The task is to find the biaxial strain in the (0001) plane that brings the volume per atom of ZnCdTe2 (P3m1) to 31.73 Å³, within 0.05 Å³. Each run uses PBE in Quantum ESPRESSO 7.5. Runs are possible at -2.4, -1.6, -0.8 and 0 % only.

The first run, at -1.6 %, gives 32.09 Å³.

The current value is too high. It is known that stretching a crystal usually gives it more volume. This points the search to -2.4 %, and the run there gives 31.73 Å³. This lies within the tolerance, so the search stops here.